Selecting from crystals that contain cobalt by degree of spin polarisation near the Fermi level

We have 9 crystals that contain cobalt and want one with a degree of spin polarisation near the Fermi level of 10 %, give or take 1 %. The degree of spin polarisation near the Fermi level is obtained from HISS calculations in the unnamed code, for one candidate after another. Structural relaxation was carried out earlier with PBEsol and not repeated for these calculations. The table below gives the known mean atomic mass of each candidate.

```
candidate          mean atomic mass (u)
MnCoGe (P6_3/mmc)                 62.17
CoCu8 (I4/mmm)                    63.03
Sc2CoPb (P4/mmm)                  89.01
Sc2InCo (P4/mmm)                  65.92
Sc2AlCo (P4/mmm)                  43.96
Sc2GaCo (P4/mmm)                  54.64
Sc2CoSn (P4/mmm)                  66.89
CoNi8 (I4/mmm)                    58.72
Co3Mo (P6_3/mmc)                  68.19
```

In earlier results for crystals that contain cobalt, candidates with a higher mean atomic mass have mostly had a higher degree of spin polarisation near the Fermi level, which points the search in a useful direction. The first candidate is Sc2CoSn, with a degree of spin polarisation near the Fermi level of 4 %. That is too low, so next we take a crystal with a higher mean atomic mass: Sc2CoPb, whose mean atomic mass is 89.01 u. It gives 10 %. Since the result lies within the tolerance, this is the crystal sought and no further candidates need checking.